A wanted volume per atom for Ca2ZnN2 (I4/mmm): finding the right share of Ca replaced by Ba

In this example, the share of Ca replaced by Ba is sought at which the volume per atom of Ca2ZnN2 (I4/mmm) reaches 19.98 Å³, within 0.30 Å³. The question is answered by calculations with PBE in the unnamed plane-wave code. For this question, the settings at which runs can be carried out are 0, 25, 50, 75 and 100 %, and no others.

A value of 18.22 Å³ is found in the first run, which is made at 25 %. Since the value is too low and the right direction is not yet known, a second run is made at 75 %. This gives 21.49 Å³. A linear estimate from the last two runs puts the target at about 52 %. Since the nearest setting that can be used is 50 %, the next run is made there. It gives 19.83 Å³. The target is therefore met within the tolerance, and the search ends here after three runs.